Calculations with PBE, run in VASP 6.6.1, were used to find the strain along [100] under uniaxial stress that brings the transverse strain of HfTa2NbC4 (Cmmm) to -0.50 %, allowing a deviation of 0.07 %. Calculations for this entry are available only at -3, -1.5, +1.5 and +3 %.

Starting at +3 %, the calculation gives -0.70 %.

Given that a crystal that is stretched in one direction usually shrinks across it, a result that is too low calls for a move toward +1.5 %. The run there gives -0.35 %.

This search does not end in a match. The results for the neighbouring settings +1.5 % and +3 % lie on either side of the target of -0.50 %, each outside the tolerance. The nearer is +1.5 % at -0.35 %. By linear interpolation, the target corresponds to about +2.1 %.